Search over biaxial strain in the (001) plane for the density of CaHoPd2 (Heusler)

At which biaxial strain in the (001) plane does CaHoPd2 (Heusler) have a density of 7.92 g/cm³? Tolerance 0.02 g/cm³. Runs use PET-OMat-S in UPET. Settings are limited to -1.5, 0, +1.5 and +3 %. Other values cannot be run.

First run at +3 %: 7.80 g/cm³.

The result is too low. From physics, stretching a crystal usually lowers its density. So the search goes to +1.5 %. It gives 7.92 g/cm³.

This is within the tolerance of the target. The search ends.